Setting the density of states near the Fermi level of ZrVSe4 (single layer) by adjusting the biaxial strain in its plane

Which biaxial strain in its plane brings the density of states near the Fermi level of ZrVSe4 (single layer) to 0.58 states/eV per atom, give or take 0.01 states/eV per atom? The calculations below, done with PBEsol in Quantum ESPRESSO 7.5, settle it. The crystal structures had been relaxed with PBE before these calculations. Runs were only possible at 0, +1.2, +2.4 and +3.6 %, so the answer is limited to those points.

A first run at +3.6 % yields 0.67 states/eV per atom. With the first run at the end of the range already too high, the search could only move one way. Running +1.2 % gave 0.58 states/eV per atom. That is within tolerance of the target, so the search stops here.